**TaCr2WP4 (Amm2): the pressure that gives a wanted lattice parameter a**

Question: which pressure gives TaCr2WP4 (Amm2) a lattice parameter a of 3.1510 Å, to within 0.0030 Å? Runs with CP2K 2026.2 at the rev-vdW-DF2 level settle it. No setting other than 0, 3, 6 and 9 GPa can be run.

The run at 0 GPa comes first and gives 3.1684 Å.
The value so far is too high. Since pressure usually shortens the lattice parameters, the next setting is 6 GPa, which gives 3.1319 Å.
From a straight line through the last two runs, the estimate is 2.9 GPa. The run at 3 GPa, nearest to it, gives 3.1497 Å.
That matches 3.1510 Å within tolerance, so the search stops here, after three runs.

All runs, in the order made:

```
pressure (GPa),a (Å)
0,3.1684
6,3.1319
3,3.1497
```